The task is to find, among 8 films that contain boron, one with a minimum direct gap of 1.47 eV ± 0.03 eV. Candidates are calculated one by one with r2SCAN in the unnamed code.

The candidates and their mean nearest-neighbour distances from earlier calculations are listed in the table.

\begin{tabular}{lrrr}
\hline
candidate & crystal structure & film & mean nearest-neighbour distance (Å) \\
\hline
GaBSb2(11-20) & R3m & 8.0 Å & 2.3557 \\
BAs(110) & zinc blende & 20.4 Å & 2.0545 \\
AlCu2BS4(100) & I-4 & 10.1 Å & 2.0328 \\
AlBP2(100) & C2/m & 5.9 Å & 1.9990 \\
InB3Sb2P2(11-20) & R3m & 3.7 Å & 2.0701 \\
AlBSb2(11-20) & R3m & 8.1 Å & 2.3645 \\
AlInBAs3(100) & Imm2 & 3.8 Å & 2.2506 \\
TaBO4(110) & I4\_1/amd & 13.2 Å & 1.5675 \\
\hline
\end{tabular}

The candidates are films that contain boron. In earlier results for such crystals, a larger mean nearest-neighbour distance mostly went with a smaller minimum direct gap. This rule guides the search.

The search starts with GaBSb2(11-20), whose minimum direct gap is 0.91 eV. The value is too low. So the next pick is AlInBAs3(100), whose mean nearest-neighbour distance is smaller, at 2.2506 Å. It gives 0.86 eV. AlInBAs3(100) moved the result the wrong way despite its mean nearest-neighbour distance. The mean nearest-neighbour distance does not decide everything. The search continues. As the value fell short of the target, the next candidate was InB3Sb2P2(11-20), whose mean nearest-neighbour distance was smaller at 2.0701 Å. The result was 1.47 eV. This crystal meets the target of 1.47 eV. The search stops here.